This search covered 9 crystals of space group P-3m1 that contain tin and sought an electron mean free path at 300 K of 12.6 nm, within 0.3 nm. Each candidate was calculated individually with PBEsol using the unnamed plane-wave code. The Drude plasma energy of each candidate, known from earlier calculations, is listed below.

| candidate | Drude plasma energy (eV) |
|---|---|
| CaGe2Sn2 | 4.25 |
| Ag3Sn | 8.26 |
| CuAuSn2 | 7.81 |
| NiAgSn2 | 6.44 |
| Y3Mg2Sn | 2.49 |
| CuPdSn2 | 7.29 |
| NiCuSn2 | 7.05 |
| NiAuSn2 | 6.37 |
| CuAgSn2 | 7.47 |

Earlier results for crystals of space group P-3m1 that contain tin showed that those with a higher Drude plasma energy mostly had a longer electron mean free path at 300 K. This trend guided the choice of candidates. For NiCuSn2, calculated first, the electron mean free path at 300 K came out as 15.3 nm. Since the value exceeded the target, the next candidate was chosen with a lower Drude plasma energy. The calculation for NiAuSn2 (6.37 eV) yielded 11.4 nm. A linear estimate from the last two results indicated a Drude plasma energy of about 6.58 eV. The nearest remaining candidate, NiAgSn2 (6.44 eV), yielded 12.8 nm. The result met the target of 12.6 nm within the tolerance, and this crystal was taken as the one sought.